How I found the biaxial strain in the (100) plane for a chosen strain normal to the plane in HfPtSe4 (P2/m)

Here the goal is a strain normal to the plane of 2.9 % for HfPtSe4 (P2/m), to within 0.3 %, by adjusting the biaxial strain in the (100) plane. I did the calculations with PET-OMat-S+D3(BJ) in UPET. For this I'm restricted to runs at -3, -1.5, +1.5 and +3 %.

My first run was at +3 %, which gives −3.4 %. At this point the value is too low. Since a crystal that is stretched in a plane usually gets thinner across it, I moved to +1.5 %, which gave −1.6 %. The last step helped but wasn't enough, so I went further to −1.5 %, which comes out at 1.7 %. A straight line through the last two runs reaches the target at about −2.6 %. The nearest setting I can use is −3 %, which gives 3.1 %. That falls inside the tolerance, and the search took four runs in total.